## Which of the crystals of space group P3m1 had the density of states near the Fermi level we wanted

The search ran over 11 crystals of space group P3m1, looking for a density of states near the Fermi level of 0.10 states/eV per atom within 0.02 states/eV per atom. Candidates were calculated one after another with rVV10 in VASP. From earlier calculations we already had the volume per atom of each candidate, listed below.

```
candidate   volume per atom (Å³)
WSnS4                     21.250
TiMoSe2S2                 20.508
Si3Ge2PbC2                17.175
NbMoTeSe3                 23.485
CdGe2SnO5                 15.049
TaReTeSe3                 23.281
ReMoSe3S                  20.396
ReMoTe3S                  24.121
TaNbN                     14.056
Si4GeC3                   13.745
ReMoTe2S2                 21.941
```

We relied on a trend from earlier results for crystals of space group P3m1: a larger volume per atom mostly came with a higher density of states near the Fermi level. Our first calculation was for TiMoSe2S2 and gave a density of states near the Fermi level of 0.32 states/eV per atom. That was too high, so the next crystal had a smaller volume per atom. It was Si3Ge2PbC2, with 17.175 Å³, and it gave 0.17 states/eV per atom. Going by a straight line through the two latest results, we wanted a volume per atom near 15.620 Å³. That pointed to CdGe2SnO5, with 15.049 Å³, which gave 0.10 states/eV per atom. That matched the target of 0.10 states/eV per atom, and the search ended after three runs.